The task is to find, among 14 crystals of space group P-3m1, one whose band gap equals 0.9 eV within 0.2 eV. Each candidate is calculated in turn with GPAW 26.7.0 at the GLLB-SC level. Prior to these calculations, all structures were relaxed using PBEsol.

For each candidate, the mean atomic mass is available in advance, as shown below.

```
candidate  mean atomic mass (u)
Pb2SeS                   131.36
Ca2NF                     28.29
Ca3Sb2                    72.75
CaMg2N2                   23.34
BaMg2Sb2                  85.89
Cs4CuRhC4                 74.61
Hf2SN2                    83.41
Sc2GaN3                   33.61
ScTlMo2O8                 47.44
SiGe                      50.36
Mg2ZnO3                   27.00
YAl2N3                    30.82
Ca3P2                     36.44
Pb3Se2S                  135.27
```

The choice is guided by earlier results for crystals of space group P-3m1, in which the band gap is mostly smaller where the mean atomic mass is higher.

1. For Mg2ZnO3, the first candidate, a band gap of 5.6 eV is calculated.
2. Since the result is too high, a higher mean atomic mass is required. The candidate Pb3Se2S (135.27 u) gives 0.8 eV.

The target, 0.9 eV, is met by this crystal, which is therefore the one sought.